Share of Cl replaced by F as a route to a target density in LiCl (rock salt)

The aim is to find the share of Cl replaced by F at which LiCl (rock salt) has a density of 2.70 g/cm³, within 0.03 g/cm³. Each run is a PBEsol calculation in VASP 6.6.1. Only 0, 25, 50, 75 and 100 % are possible as settings for the runs.

The first setting is 25 %, and it gives 2.19 g/cm³. The result is too low, but a single run does not show the direction. The next run, at 0 %, gives 2.17 g/cm³. The last step took the value further from the target. The next run is at 75 %, on the other side, and gives 2.38 g/cm³. That step went the right way, though not far enough. A run at 100 %, further in the same direction, gives 2.69 g/cm³. That meets the target within the tolerance, so the search finishes with four runs.